### Crystals with the spinel structure screened for a wanted volume per atom

This section identifies which of 12 crystals with the spinel structure has a volume per atom of 10.606 Å³, within 0.400 Å³. We calculated candidates one by one with PBE in Quantum ESPRESSO 7.5.

For each candidate, the table gives the known mean atomic mass.

```
candidate  mean atomic mass (u)
Rb2WO4                     59.8
MnAl2O4                    24.7
Li2WO4                     37.4
Al2CdTe4                   96.7
Na2WO4                     42.0
LiNi2S4                    36.1
In2CuO4                    51.0
MgCr2O4                    27.5
Cr2CuO4                    33.1
Al2HgS4                    54.7
K2WO4                      46.6
Al2CuO4                    25.9
```

Earlier results for crystals with the spinel structure show that those with a higher mean atomic mass mostly have a larger volume per atom. We used this to guide the choice.

1. For MnAl2O4, the first candidate, the volume per atom is 10.106 Å³.
2. The value is too low. The next candidate, MgCr2O4, has a higher mean atomic mass of 27.5 u and gives 10.671 Å³.

Its value matches 10.606 Å³ within the tolerance, so this crystal is the one we looked for.